For GeTe (single layer), the aim is an effective hole mass of 0.046 mₑ within 0.007 mₑ. The biaxial strain in its plane is varied, and each setting is calculated with PBEsol in VASP. The calculations are restricted to the following settings: -1.5, 0, +1.5 and +3 %.

Starting at 0 %, we obtain 0.074 mₑ. Because the value lies above the target and the direction is not yet known, we add a run at +3 %. It yields 0.191 mₑ. The last step went the wrong way, so the next run is at −1.5 %, on the other side. It gives 0.045 mₑ. This is within the tolerance, and the search ends with three runs in total.